## Searching among crystals of space group P-3m1 for a set value of elastic constant C33

Among 14 crystals of space group P-3m1, which one has an elastic constant C33 of 69 GPa? The tolerance is 10 GPa. Candidates are calculated one after another with PBE in GPAW 26.7.0.

The table below gives the mean nearest-neighbour distance of each candidate, taken from earlier calculations.

| candidate | mean nearest-neighbour distance (Å) |
|---|---|
| YSc2N3 | 2.305 |
| Pb3SeS2 | 3.021 |
| CdPb2Se3 | 2.990 |
| Tl2SnF6 | 2.223 |
| Mg2GeO4 | 1.879 |
| Sr2CaO3 | 2.528 |
| Cs2GaAgCl6 | 2.708 |
| Rb2PtC2 | 2.187 |
| CsInI2 | 3.658 |
| KAgBr2 | 3.050 |
| NiPdBi2 | 2.761 |
| CoCu | 2.474 |
| KInBr2 | 3.351 |
| SrMg2Bi2 | 3.064 |

Earlier results for crystals of space group P-3m1 show that those with a larger mean nearest-neighbour distance mostly have a lower elastic constant C33. This trend guides the choice of candidates. We start with Sr2CaO3. The calculation gives 171 GPa. This is too high. A crystal with a larger mean nearest-neighbour distance is next: CdPb2Se3, with 2.990 Å. It gives 73 GPa. CdPb2Se3 meets the target with 73 GPa. The search took two runs.